### Screening films with (111) faces for ionisation energy

Calculations with HSE06@PBE in GPAW, carried out for one candidate at a time, are used to find which of 9 films with (111) faces has an ionisation energy of 7.76 eV within 0.10 eV. A relaxation with PBEsol preceded these calculations and supplied the crystal structures.

From earlier calculations, the candidates have the following values of band gap.

| candidate | crystal structure | film | band gap (eV) |
|---|---|---|---|
| PbF2(111) | fluorite | 17.0 Å | 5.5 |
| Na4Ag2S3(111) | – | 11 Å, Ag at the surface | 1.8 |
| C(111) | diamond | 8.2 Å, H-capped | 3.6 |
| Cs2HfCl6(111) | Fm-3m | 6.0 Å | 5.9 |
| KNa3O2(111) | – | 13 Å, K at the surface | 1.8 |
| Si4Cl(111) | – | 13 Å, H-capped, Cl at the surface | 1.5 |
| CaBrCl(111) | – | 8 Å, Br at the surface | 6.2 |
| Cs2TeI6(111) | Fm-3m | 6.7 Å | 2.3 |
| Li2Te(111) | antifluorite | 14.9 Å | 3.4 |

Earlier results for films with (111) faces show that those with a larger band gap mostly have a higher ionisation energy. This trend guides the choice of candidates.

The first candidate is Na4Ag2S3(111), with an ionisation energy of 6.11 eV. This is too low, so a crystal with a larger band gap is taken next: C(111), whose band gap is 3.6 eV. It gives 4.27 eV. Contrary to the guide, the result for C(111) lies further from the target. The band gap alone does not decide the outcome, so the search proceeds. Since the result is too low, CaBrCl(111) is chosen next for its larger band gap (6.2 eV). Its calculation yields 8.28 eV. Following a straight line through the two most recent results leads to a band gap near 5.9 eV. The next candidate is therefore Cs2HfCl6(111), at 5.9 eV, giving 7.83 eV. This crystal thus meets the target of 7.76 eV within the tolerance and ends the search after four runs.